Search over pressure for a target mean nearest-neighbour distance in SnPbO3 (cubic perovskite)

The following runs, performed with PBEsol in Quantum ESPRESSO, seek the pressure that brings the mean nearest-neighbour distance of SnPbO3 (cubic perovskite) to 2.1904 Å, with a tolerance of 0.0020 Å. Calculations are available only at the following settings: 0, 2, 4 and 8 GPa.

The search begins at 8 GPa, where the result is 2.1759 Å.

So far the result is too low. It is known that pressure usually brings the atoms closer together. The search therefore moves to 4 GPa, which yields 2.1912 Å.

With this result inside the tolerance, the search is complete after two runs.

By interpolation between the results, the setting for exactly 2.1904 Å is estimated at about 4.21 GPa.